For 10 crystals of space group P3m1, the question is which one has a mean nearest-neighbour distance of 2.396 Å within 0.010 Å. Runs use GFN1-xTB with tblite 0.8.0, one crystal at a time. Each candidate with its known mean atomic mass:

```
candidate     mean atomic mass (u)
Si6Ge3Pb2C5                     54
Al3Ga3SbAs5                     66
Al4Ga2As5N                      53
Si20Sn3C                        39
Ge5Sn3                          90
SiGe5Sn2                        79
Si20SnC3                        30
Al8AsP7                         32
Al2GaInAs2P2                    56
Si3Ge3SnC                       54
```

In earlier results for crystals of space group P3m1, those whose mean atomic mass is higher mostly have a larger mean nearest-neighbour distance. The selection follows this rule, restricted to crystals of space group P3m1.

The first candidate is Si3Ge3SnC, with a mean nearest-neighbour distance of 2.265 Å. Below target, so a higher mean atomic mass is needed. SiGe5Sn2, at 79 u, gives 2.526 Å. The last two results, joined by a straight line, point to a mean atomic mass of about 67 u. Of the remaining crystals, Al3Ga3SbAs5 (66 u) is nearest, with 2.454 Å. Linear estimate: a mean atomic mass of about 56 u. The nearest remaining candidate, Al2GaInAs2P2 (56 u), gives 2.399 Å. The value lies within the tolerance, so this crystal is the answer to the search.